At which strain along [010] under uniaxial stress does the transverse strain of LiLa2RuO6 (P2_1/c) come to 0.407 %, within 0.040 %? I settle this with MACE-MPA-0 calculations in MACE. The protocol allows runs at -1.5, -0.75, +0.75 and +1.5 % and at no other settings.

At +1.5 %, the first calculation yields −0.429 %.

So far the value is too low. It is known that a crystal that is stretched in one direction usually shrinks across it. I therefore choose −0.75 % as the next setting and obtain 0.202 %.

A straight line through the last two runs reaches the target at about −1.48 %. The nearest available setting is −1.5 %, which gives 0.416 %.

This meets the target of 0.407 %: at −1.5 %, the value is 0.416 %. The search took three runs.

I list the complete sequence of runs below, in the order in which I performed them.

| strain (%) | transverse strain (%) |
|---|---|
| 1.5 | −0.429 |
| −0.75 | 0.202 |
| −1.5 | 0.416 |